# Setting the volume per atom of LuNi2B2C (I4/mmm) through the strain along [110] under uniaxial stress

We want to know at which strain along [110] under uniaxial stress the volume per atom of LuNi2B2C (I4/mmm) comes to 10.309 Å³, give or take 0.006 Å³. The calculations were done with PBEsol in VASP. Keep in mind that we can run it at -0.75, 0, +0.75 and +1.5 %, and at no other setting.

Starting at 0 %, the result was 10.272 Å³. The value so far is too low. Since stretching a crystal usually gives it more volume, the next setting belongs on the side that corrects this, so I tried +1.5 %, which gives 10.348 Å³.

A linear estimate from the last two runs gives about +0.73 %. The next run was therefore at +0.75 %, the nearest available setting, with a result of 10.311 Å³. That meets the target within the tolerance, so there was no need to go further. In all, the search used three runs.